Screening crystals that contain silicon for a target effective hole mass

This study searches among 11 crystals that contain silicon for one with an effective hole mass of 2.9 mₑ, to within 0.1 mₑ, calculating candidates one by one with r2SCAN in VASP 6.6.1.

Earlier calculations provide the band gap for every candidate. These values are collected in the following table.

```
candidate          band gap (eV)
Cd2SiGeAs4 (I-4)             0.6
Si6Ge5Sn (P3m1)              0.3
SiGe11 (P3m1)                0.5
Si5Ge7 (R3)                  0.5
Si2BP (I-42d)                0.6
SiGeSnTe6 (Cc)               0.5
HfSi2C3 (P6_3mc)             1.3
SiP2O7 (P6_3/m)              7.0
HfSiSn2O8 (R3m)              3.5
SrHfSi3O9 (P-6c2)            5.4
SiGePbO6 (P2)                2.1
```

Previous work on crystals that contain silicon indicates that a larger band gap usually accompanies a larger effective hole mass. This relation helps decide which candidate to try next.

Starting with Si5Ge7, we obtain 0.2 mₑ.

To raise the value toward the target, we move to a larger band gap with SrHfSi3O9, whose band gap is 5.4 eV. Its result is 2.8 mₑ.

This crystal meets the requirement, and the search is complete after two runs.